The aim is to find, among 8 crystals of space group R3c, one with a band gap of 2.36 eV, to within 0.10 eV. The band gap is calculated with PW91 in GPAW, one candidate at a time. The geometries used were relaxed with PBE in advance. Listed below is the mean atomic mass of each candidate, known beforehand.

| candidate | mean atomic mass (u) |
|---|---|
| ZnSnO3 | 46.42 |
| GaInO3 | 46.51 |
| LiTaO3 | 47.18 |
| AlInO3 | 37.96 |
| LiNbO3 | 29.57 |
| ScGaO3 | 32.54 |
| BiFeO3 | 62.56 |
| RuBiO3 | 71.61 |

Earlier results for crystals of space group R3c show that those with a higher mean atomic mass mostly have a smaller band gap, which guides the choice.

Starting with ZnSnO3, the calculated band gap is 1.08 eV. The result falls short, so a lower mean atomic mass is tried: ScGaO3, at 32.54 u, gives 3.57 eV. The straight line through the two latest results meets the target at a mean atomic mass near 39.28 u. The next candidate, AlInO3 (37.96 u), returns 2.30 eV. This crystal is the one sought, and the search ends.